This search covers 13 films that contain nitrogen. The target electron affinity is 2.271 eV, within 0.100 eV. Candidates are calculated one after the other with PBE0@PBE in GPAW 26.7.0. The structures used here come from a relaxation with PBEsol. That step came first.

Known values of band gap from earlier calculations are given in the table for each candidate.

| candidate | crystal structure | film | band gap (eV) |
|---|---|---|---|
| Ga2InN3(10-10) | – | 8 Å, In at the surface | 1.9 |
| Al2GaN3(110) | – | 9 Å, Ga at the surface | 2.2 |
| Al2GaP2N(100) | Imm2 | 7.2 Å | 2.2 |
| GaIn2N3(110) | – | 11 Å, Ga at the surface | 1.5 |
| TaNO(001) | P2_1/c | 10.2 Å | 3.8 |
| Al2GaIn3N6(010) | Cm | 5.0 Å | 2.3 |
| AlN(10-10) | wurtzite | 10.8 Å | 4.7 |
| GaInN2(010) | Pmc2_1 | 11.7 Å | 2.1 |
| InAlN2(110) | I-42d | 5.0 Å | 2.5 |
| AlBN2(100) | Pmn2_1 | 12.7 Å | 4.7 |
| AlIn2N3(110) | – | 11 Å, Al at the surface | 1.8 |
| Al2B3SbN6(11-20) | – | 9 Å, Sb at the surface | 5.0 |
| Ga2BN3(10-10) | – | 8 Å, B at the surface | 4.0 |

Earlier data on films that contain nitrogen: band gap and electron affinity mostly move in opposite directions. So a larger band gap points to a smaller electron affinity. This guides the selection.

The search starts with Al2GaP2N(100). Result: 3.870 eV. Above the target. Next candidate: Ga2BN3(10-10), with a larger band gap of 4.0 eV. Result: 3.116 eV. This is too high. The next choice is Al2B3SbN6(11-20), whose band gap is larger, at 5.0 eV. It gives 1.127 eV. The last result is too low, so the search moves to a smaller band gap. AlN(10-10) (4.7 eV) gives 2.312 eV. It meets the target of 2.271 eV within the tolerance. The search stops after four runs.